# Finding the strain along [0001] under uniaxial stress at which TaN (WC type) reaches a given mean nearest-neighbour distance

Calculations with PBE in the unnamed plane-wave code are used to find the strain along [0001] under uniaxial stress that brings the mean nearest-neighbour distance of TaN (WC type) to 2.264 Å, within 0.001 Å. Calculations are available only at the following settings: 0, +1.2, +2.4 and +3.6 %.

At 0 %, the first run yields 2.236 Å. It is known that stretching a crystal usually moves its atoms apart. As the value is too low, the search moves to +2.4 % and obtains 2.254 Å.

A linear estimate from the last two runs points to about +3.7 %. The closest setting available is +3.6 %, which gives 2.263 Å. The value falls inside the tolerance around the target, 2.264 Å, and the search ends.